Screening crystals of two elements for a target minimum direct gap

Calculations with GPAW at the PBEsol level were carried out candidate by candidate to find which of 11 crystals of two elements has a minimum direct gap of 0.666 eV within 0.100 eV. All calculations were carried out on structures that had been relaxed beforehand using r2SCAN.

For every candidate, the mean atomic mass was available beforehand and is given below.

```
candidate  structure  mean atomic mass (u)
GaN        rock salt                 41.87
SnO2          P6_222                 50.24
GeS2           I-42d                 45.58
Ge7C5             R3                 47.37
BaC2          I4/mmm                 53.78
MgS         wurtzite                 28.18
Cu2O           Pn-3m                 47.70
SiGe3          P-4m2                 61.49
SiO2          P6_222                 20.03
TiO2          rutile                 26.62
ZrO2          P2_1/c                 41.07
```

Among crystals of two elements, a higher mean atomic mass has mostly gone with a smaller minimum direct gap in earlier results, and the choice of candidates is guided by this. A first calculation for BaC2 gives 2.234 eV. Being too high, this led us to a candidate with a higher mean atomic mass, namely SiGe3 (61.49 u), for which the calculation gives 0.660 eV. This matches the target of 0.666 eV within the tolerance, so this crystal is the one in question.